## Selecting from crystals of two elements by mean nearest-neighbour distance

Candidates from 10 crystals of two elements are calculated one by one with rVV10 in VASP until one has a mean nearest-neighbour distance of 2.808 Å within 0.040 Å.

Known values of mean atomic mass for the candidates are given below.

<table>
<tr><th>candidate</th><th>mean atomic mass (u)</th></tr>
<tr><td>HfIr (CsCl type)</td><td>185.36</td></tr>
<tr><td>Na2S (antifluorite)</td><td>26.01</td></tr>
<tr><td>CoCl2 (C2/m)</td><td>43.28</td></tr>
<tr><td>AlP (wurtzite)</td><td>28.98</td></tr>
<tr><td>MgC2 (rutile)</td><td>16.11</td></tr>
<tr><td>Se2C (Pnma)</td><td>56.65</td></tr>
<tr><td>HfSe2 (CdI2 type)</td><td>112.14</td></tr>
<tr><td>InS (R3m)</td><td>73.44</td></tr>
<tr><td>Se2C (CdI2 type)</td><td>56.65</td></tr>
<tr><td>NbW (CsCl type)</td><td>138.37</td></tr>
</table>

The choice uses the trend found earlier for crystals of two elements: a higher mean atomic mass mostly comes with a larger mean nearest-neighbour distance.

We start with InS, whose mean nearest-neighbour distance comes out as 2.568 Å. Being too low, the result calls for a higher mean atomic mass. HfSe2, with 112.14 u, gives 2.707 Å. The straight line through the last two results reaches the target near a mean atomic mass of 140.26 u. The nearest candidate left is NbW (138.37 u), with 2.826 Å. This is the crystal sought, and the search ends.